## Which of the crystals of space group Pm reaches a given shear modulus

Which of 12 crystals of space group Pm has a shear modulus of 36.71 GPa, within 2.00 GPa? We calculate the shear modulus with SevenNet-0 in SevenNet 0.13.0, one candidate after another.

For each candidate, the mean nearest-neighbour distance is already known from earlier calculations:

```
candidate      mean nearest-neighbour distance (Å)
Cd2SeSO8                                      1.70
Ti3Co2NiSiGe2                                 2.42
Ni4Pt2Si5Ge                                   2.37
GdY3Ti4O12                                    2.09
InNiCuSb                                      2.58
BaCaLiMgZn2                                   3.02
Ni3PtSi3Ge                                    2.35
HfSi2GeO8                                     1.85
ZrHfRe2Si2                                    2.59
CoPdPt2Si4                                    2.38
BiSb3Te4Se2                                   2.93
Ti2Al5CoCuIr                                  2.53
```

For crystals of space group Pm, earlier results link a larger mean nearest-neighbour distance to a mostly lower shear modulus, and the search relies on this link. We calculate InNiCuSb first and obtain 11.55 GPa. The result is too low. A smaller mean nearest-neighbour distance points to Ni3PtSi3Ge, with 2.35 Å, and the calculation gives 35.87 GPa. The value lies within the tolerance, so this is the crystal in question and no further candidates need checking.